### Finding a crystal with a set band gap among films that contain nitrogen

Using PBEsol in Quantum ESPRESSO, calculate the band gap of 11 films that contain nitrogen one by one until one comes to 1.8 eV within 0.1 eV.

From previous calculations, the mean nearest-neighbour distance of each candidate is as follows.

```json
[
  {"candidate": "Sc4GaN5(110)", "crystal structure": "C2/m", "film": "11.9 Å", "mean nearest-neighbour distance (Å)": 2.074},
  {"candidate": "In2PN(11-20)", "crystal structure": "P3m1", "film": "3.8 Å", "mean nearest-neighbour distance (Å)": 2.157},
  {"candidate": "HfTiN(100)", "crystal structure": "Cmmm", "film": "13.9 Å", "mean nearest-neighbour distance (Å)": 2.109},
  {"candidate": "BaSiN2(001)", "crystal structure": "Cmce", "film": "7.6 Å", "mean nearest-neighbour distance (Å)": 1.938},
  {"candidate": "Ca2BrN(11-20)", "crystal structure": "R-3m", "film": "3.7 Å", "mean nearest-neighbour distance (Å)": 2.378},
  {"candidate": "HfTi3N2(010)", "crystal structure": "Amm2", "film": "6.9 Å", "mean nearest-neighbour distance (Å)": 2.051},
  {"candidate": "NaN3(100)", "crystal structure": "C2/m", "film": "17.7 Å", "mean nearest-neighbour distance (Å)": 1.503},
  {"candidate": "MoN(11-20)", "crystal structure": "WC type", "film": "10.0 Å", "mean nearest-neighbour distance (Å)": 2.116},
  {"candidate": "HfTi2N3(001)", "crystal structure": "Immm", "film": "4.6 Å", "mean nearest-neighbour distance (Å)": 2.102},
  {"candidate": "Hf3C2N(001)", "crystal structure": "I4/mmm", "film": "6.9 Å", "mean nearest-neighbour distance (Å)": 2.232},
  {"candidate": "Ti2N2O(010)", "crystal structure": "Cmc2_1", "film": "12.0 Å", "mean nearest-neighbour distance (Å)": 1.818}
]
```

Guide for the search: among films that contain nitrogen, the mean nearest-neighbour distance and the band gap have mostly moved in opposite directions in earlier results, a larger mean nearest-neighbour distance going with a smaller band gap. First candidate: HfTi3N2(010), band gap 0.0 eV. Since the last result is too low, tried Ti2N2O(010) (a smaller mean nearest-neighbour distance, 1.818 Å) and got 2.0 eV. The last two results, joined by a straight line, meet the target at a mean nearest-neighbour distance of about 1.841 Å. Of the remaining crystals, BaSiN2(001) (1.938 Å) is closest. It gives 1.8 eV. This is the crystal sought (target 1.8 eV). Search stopped after three runs.